The question is which biaxial strain in the (001) plane gives WSiGe (I4mm) a Fermi velocity of 4.68 ×10⁵ m/s, with a tolerance of 0.01 ×10⁵ m/s. PBE calculations in GPAW settle it. Only the settings -0.75, 0, +0.75 and +1.5 % are available for calculation, and no values in between can be run.

The first run, at 0 %, gives 4.72 ×10⁵ m/s. Too high, but the direction is not yet clear from a single run. A second run at +0.75 % gives 4.67 ×10⁵ m/s. This is within the tolerance. The search is complete after two runs. Interpolating between the runs places exactly 4.68 ×10⁵ m/s near +0.600 %.